Using SIESTA 5.4.2 with PBEsol, we screen 9 films with (010) faces one by one for an ionisation energy of 5.991 eV within 0.090 eV.

The band gap of each candidate is known from earlier calculations, as listed below.

| candidate | crystal structure | film | band gap (eV) |
|---|---|---|---|
| Zn2NCl(010) | Pna2_1 | 7.3 Å | 2.46 |
| Ge3SnTe4(010) | Cm | 6.3 Å | 0.40 |
| Mg2ZnHgSe4(010) | Cm | 4.2 Å | 2.65 |
| Bi2O3(010) | P2_1/c | 12.1 Å | 1.86 |
| HfSnO4(010) | Cmmm | 10.2 Å | 1.19 |
| Ga3InN4(010) | Cm | 6.5 Å | 1.35 |
| YSc2InN4(010) | C2/m | 8.2 Å | 0.69 |
| YTaO4(010) | P2/c | 16.3 Å | 4.04 |
| GaAgSeS(010) | Cc | 4.1 Å | 2.51 |

Earlier results for films with (010) faces show that a larger band gap mostly goes with a higher ionisation energy, which guides the choice.

YSc2InN4(010) is tried first, with an ionisation energy of 3.246 eV.

Too low. A larger band gap is needed, so Mg2ZnHgSe4(010) (band gap 2.65 eV) is calculated, giving 6.018 eV.

This crystal meets the target of 5.991 eV, ending the search after two runs.